This section follows a search for the biaxial strain in its plane at which the film height of V2O5 (single layer) equals 7.10 Å within 0.01 Å, using revPBE in SIESTA 5.4.2. It is worth keeping in mind that the runs are limited to a fixed set of settings, namely -0.75, 0, +0.75 and +1.5 %.

Our first run is at 0 %. It gives 7.17 Å. Too high, then. To learn which way to go, a second run is made at +1.5 %, and it gives 7.05 Å. The linear estimate from the last two runs is about +0.88 %. The nearest available setting is +0.75 %, and there the value is 7.10 Å. This is within the tolerance of the target, so the search ends here.

For reference, the runs described in this section are gathered below, listed in the order in which they were performed.

\begin{tabular}{lr}
\hline
strain (\%) & height (Å) \\
\hline
0 & 7.17 \\
1.5 & 7.05 \\
0.75 & 7.10 \\
\hline
\end{tabular}